Search among crystals of space group Cmmm that contain oxygen for a target mean nearest-neighbour distance

This search covers 14 crystals of space group Cmmm that contain oxygen. The target is a mean nearest-neighbour distance of 2.0188 Å, within 0.0100 Å, calculated with PET-OMat-S in UPET for one candidate at a time. The mean atomic mass is already known for each candidate and is listed below.

```
candidate,mean atomic mass (u)
TiNbO4,34.1
TaMoO4,56.8
HfNbO4,55.9
HfNb2Pb3O9,75.3
TiVO4,27.1
Nb3WO8,49.2
La4NiCuO8,57.6
VSnO4,38.9
MoSe2O9,33.2
TiNbMn2O8,31.6
Ta3WO8,71.2
Mg5ZnO6,23.6
TiTaO4,48.8
VGaO4,30.8
```

Previous calculations on crystals of space group Cmmm that contain oxygen show a tendency for the mean nearest-neighbour distance to be larger when the mean atomic mass is higher, and this informs the selection.

Starting with MoSe2O9, the result is 1.8322 Å. Since the result is too low, TaMoO4 is chosen next for its higher mean atomic mass of 56.8 u. The result is 2.0200 Å. This lies within the tolerance of the target, and the crystal is the one looked for. The search ends after two runs.